The question was at which strain along [001] under uniaxial stress the volume per atom of Cu2IN (C2) came to 20.236 Å³, within 0.009 Å³. This was answered by PW91 calculations in VASP 6.6.1. Runs were possible only at -3, -2, -1 and 0 %.

Started at -3 %. Result: 20.165 Å³.

The value so far was too low. Since stretching a crystal usually gives it more volume, the next run used -1 %, on the side this pointed to, and gave 20.297 Å³.

Fitting a straight line to the last two runs gave about -1.9 %. The closest setting on hand, -2 %, was run next and gave 20.235 Å³.

The run at -2 % gave 20.235 Å³, which met the target of 20.236 Å³. This took three runs.

Runs, in the order made:

```
strain (%)  volume per atom (Å³)
-3                        20.165
-1                        20.297
-2                        20.235
```